For NbVC2 (P-6m2), the pressure is sought that gives a volume per atom of 10.141 Å³ to within 0.030 Å³. Each setting is evaluated with PBE in GPAW. Because the runs were restricted to 0, 5, 10 and 15 GPa, intermediate settings are not considered here.

For the first run, at 0 GPa, the value obtained is 10.510 Å³. It is known that pressure lowers the volume per atom. With the current value too high, the search therefore continues at 5 GPa, where the result is 10.320 Å³. A linear estimate based on the last two results gives about 9.7 GPa. At 10 GPa, the nearest available setting, the value is 10.147 Å³. This lies within the tolerance, and the search ends.